At which biaxial strain in the (001) plane does Cs2BaSnI6 (P4/m) have a density of 4.336 g/cm³? A deviation of up to 0.007 g/cm³ is accepted. The search uses PBEsol calculations run in VASP. The set of accessible settings is limited to -1, -0.5, 0, +0.5 and +1 %.

A first run at +0.5 % gives 4.244 g/cm³. The last result was too low. It follows from physics that stretching a crystal usually lowers its density. The search accordingly proceeds to 0 %. The run gives 4.279 g/cm³. A straight line through the last two runs reaches the target at about -0.81 %. The nearest available setting is -1 %. It gives 4.350 g/cm³. Between -1 % and 0 % the result crosses the target. The run at -0.5 % falls in this interval. It yields 4.314 g/cm³. The settings -1 % and -0.5 % are neighbours in the range. The target of 4.336 g/cm³ lies between their results. Neither result is within the tolerance. The closer one is -1 %, with 4.350 g/cm³. A straight line between the two results reaches the target at about -0.81 %.